Candidates: 11 crystals of three elements. Target: a c-axis Drude plasma energy of 3.44 eV, within 0.10 eV. Method r2SCAN, code unnamed, one candidate per run. The crystal structures had been relaxed beforehand with PBEsol.

The Fermi velocity of each candidate is known from previous calculations:

| candidate | mean Fermi velocity (×10⁵ m/s) |
|---|---|
| Ti2AlCu (I4/mmm) | 3.3 |
| TaSiB2 (R-3m) | 6.0 |
| TaSiGe2 (R-3m) | 6.4 |
| Ti2CuRh (P4mm) | 2.8 |
| AlNiPt (I4mm) | 5.5 |
| TaNbRu2 (P4/mmm) | 4.3 |
| AlNiCu (I4mm) | 6.8 |
| CoCu2Mo (P4mm) | 3.4 |
| TaSiC2 (R-3m) | 7.0 |
| TiCu2Mo (P4mm) | 2.2 |
| Ti2CuRu (P4mm) | 2.9 |

Trend from earlier results, limited to crystals of three elements: higher Fermi velocity, mostly higher c-axis Drude plasma energy. Candidates are picked accordingly. Run 1 is CoCu2Mo. Its c-axis Drude plasma energy is 3.57 eV. The result exceeds the target. Next is a crystal with a lower Fermi velocity, Ti2AlCu (3.3 ×10⁵ m/s), which gives 4.41 eV. The result for Ti2AlCu moved away from the target, against the rule of thumb. Fermi velocity alone does not decide the outcome. The search continues. Since the value is above the target, a candidate with a lower Fermi velocity follows: TiCu2Mo, at 2.2 ×10⁵ m/s. Result: 3.12 eV. Linear estimate: Fermi velocity about 2.5 ×10⁵ m/s. Nearest remaining candidate: Ti2CuRh, at 2.8 ×10⁵ m/s. Result: 3.48 eV. It matches the target of 3.44 eV. Search complete after four runs.